The question is at which pressure the Fermi velocity of Co (fcc) reaches 3.88 ×10⁵ m/s, within 0.01 ×10⁵ m/s. Calculations with PBEsol in GPAW answer it. Calculations are available only at 0, 5, 10 and 20 GPa.

We begin with a run at 10 GPa. This gives 3.84 ×10⁵ m/s. This is too low. With one run, the right direction is unknown. The second run uses 0 GPa. Its result is 3.76 ×10⁵ m/s. The last step went in the wrong direction. A run on the other side, at 20 GPa, gives 3.88 ×10⁵ m/s. This value is close enough to 3.88 ×10⁵ m/s. The search ends after three runs.

All runs from this section appear in the table below. They are given in the order in which they were made.

\begin{tabular}{lr}
\hline
pressure (GPa) & mean Fermi velocity (×10⁵ m/s) \\
\hline
10 & 3.84 \\
0 & 3.76 \\
20 & 3.88 \\
\hline
\end{tabular}